Screening crystals that contain scandium for a target maximum zone-centre phonon frequency without LO shift

The target was a maximum zone-centre phonon frequency without LO shift of 592.0 cm⁻¹, within 20.0 cm⁻¹. The candidates were 10 crystals that contain scandium. I calculated one at a time, with PBEsol in VASP.

For guidance I used the mean atomic mass, which is known for all of them:

\begin{tabular}{lr}
\hline
candidate & mean atomic mass (u) \\
\hline
ScInN2 (I-42d) & 47 \\
RbScSeO (Pmm2) & 56 \\
Sc2Ag2TeSe3 (Fmm2) & 84 \\
Sc4AlN5 (I4/mmm) & 28 \\
La2YScO6 (P3m1) & 51 \\
ScTlTe2 (P4/mmm) & 126 \\
ScAlNi2 (Heusler) & 47 \\
YSc4InN6 (Cm) & 39 \\
Sc3C2F (P-3m1) & 30 \\
Ca2ScBiO6 (R-3) & 43 \\
\hline
\end{tabular}

Among crystals that contain scandium, a higher mean atomic mass mostly goes with a lower maximum zone-centre phonon frequency without LO shift. That guides the choice here. YSc4InN6 came first, with a result of 637.0 cm⁻¹. That is too high, so I picked a crystal with a higher mean atomic mass: ScInN2, at 47 u. It gave 608.5 cm⁻¹. This one fits, so I stopped here.